We want to find the strain along [100] under uniaxial stress at which Fe2Ni9Pt (Cmmm) has a transverse strain of -0.232 %, give or take 0.050 %. The runs use PET-OMat-S in UPET. We can run the calculation at -1.6, -0.8, +0.8 and +1.6 %, and at no other setting.

Our starting point is +1.6 %, which gives -0.476 %.

The result so far is too low, and a crystal that is stretched in one direction usually shrinks across it. On that basis the search continues with +0.8 %, which returns -0.236 %. Since this is within the tolerance, we stop here.